Which of 13 crystals that contain scandium has a maximum zone-centre phonon frequency without LO shift of 586.9 cm⁻¹, within 20.0 cm⁻¹? We calculate the maximum zone-centre phonon frequency without LO shift one candidate at a time with SevenNet-0 in SevenNet.

Earlier calculations give the volume per atom of each candidate:

| candidate | volume per atom (Å³) |
|---|---|
| ScInN2 (P4/mmm) | 12.30 |
| ScAlCu2O4 (P-3m1) | 11.60 |
| Sc4AgPb (P-6m2) | 22.99 |
| Sc2CO (P-6m2) | 14.51 |
| ScAuO3 (C2/c) | 13.26 |
| YSc7N8 (Cmmm) | 11.93 |
| ScTaNb2Mn2 (Imm2) | 16.67 |
| ScGaO3 (C2/m) | 12.16 |
| ScAl4BN6 (P3m1) | 10.45 |
| CaScGaC2 (P-4m2) | 16.31 |
| LuSc3Al2Ga2O12 (R3) | 10.68 |
| Sc2GaInO6 (R3) | 11.78 |
| ScPb2BiO6 (Fm-3m) | 14.64 |

Among crystals that contain scandium, a larger volume per atom has mostly gone with a lower maximum zone-centre phonon frequency without LO shift in earlier results, and the search uses this as a guide.

The calculation for LuSc3Al2Ga2O12, the first candidate, yields a maximum zone-centre phonon frequency without LO shift of 687.4 cm⁻¹. Since the value is above the target, we turn to YSc7N8, with a larger volume per atom of 11.93 Å³. It returns 674.9 cm⁻¹. The result exceeds the target. We move to a larger volume per atom and take ScAuO3 (13.26 Å³), which yields 594.1 cm⁻¹. That meets the target of 586.9 cm⁻¹ within the tolerance. The search ends here, after three runs.